## Tuning the minimum direct gap of ZnTe (zinc blende) through the shear strain between [110] and [001]

At which shear strain between [110] and [001] does the minimum direct gap of ZnTe (zinc blende) come to 1.001 eV, within 0.008 eV? This question is answered here with vdW-DF3-opt2 calculations in Quantum ESPRESSO. Only the settings 0, +1.5, +3 and +4.5 % were available for the runs.

Starting at +4.5 %, the calculation returns 0.947 eV. A value below the target was obtained in the first run, which used a setting at one end of the range. The search is therefore continued on the one remaining side, with +1.5 %. The result is 1.052 eV. Drawing a straight line through the last two results, the target would be reached at about +3.0 %. The closest setting available is +3 %, and it gives 1.001 eV. This is close enough to the target of 1.001 eV, so the search ended after three runs.